This search goes through 14 crystals of space group P4/mmm to find a transverse speed of sound of 3.38 km/s within 0.10 km/s. The calculations use PET-MAD-S 1.6 in UPET, one candidate at a time. The candidates and their known mean atomic masses are listed below.

| candidate | mean atomic mass (u) |
|---|---|
| TiInN2 | 47.68 |
| Ga2Ru | 80.17 |
| Cs2GeSnI6 | 121.86 |
| CdSn2PbS4 | 85.66 |
| SnPbB12 | 32.55 |
| Al2RhRu | 64.49 |
| Ta2NbRu3 | 126.34 |
| K2PtF4 | 49.90 |
| TaW2Mo3 | 139.41 |
| Ba2TaInO6 | 66.64 |
| Sn2SN | 70.87 |
| YAlIn2 | 86.38 |
| ScBN2 | 20.95 |
| InAu2Pd | 153.79 |

Among crystals of space group P4/mmm, a higher mean atomic mass mostly goes with a lower transverse speed of sound. This is known from earlier results. We use it to choose the next candidate.

Candidate 1 is Ta2NbRu3. Its transverse speed of sound is 1.92 km/s. The result is below the target. A lower mean atomic mass is chosen next: Ga2Ru, with 80.17 u, which gives 3.04 km/s. The last two results, joined by a straight line, point to a mean atomic mass of about 66.15 u. Ba2TaInO6 is nearest among those left (66.64 u) and gives 3.37 km/s. This crystal meets the target within the tolerance. The search is complete.